# Determining the strain along [0001] under uniaxial stress needed for a given minimum optical phonon frequency of ZnO (wurtzite)

We wish to determine the strain along [0001] under uniaxial stress that brings the minimum optical phonon frequency of ZnO (wurtzite) to 28.09 cm⁻¹, to within 4.00 cm⁻¹. The calculations are made in LAMMPS 22 Jul 2025 with Tersoff. In the present case, a calculation can be run at 0, +0.75, +1.5 and +2.25 % only.

A first calculation is made at 0 %. The result is 115.81 cm⁻¹.

Since the first run sat at the edge of the available settings and its value was too high, the remaining settings all lie on one side. Of these, +1.5 % is tried next and gives 64.51 cm⁻¹.

Assuming a straight line through the two most recent points, we expect the target at about +2.56 %. The run at +2.25 %, the nearest available setting, gives 30.33 cm⁻¹.

This lies within the tolerance, and we stop the search at this point.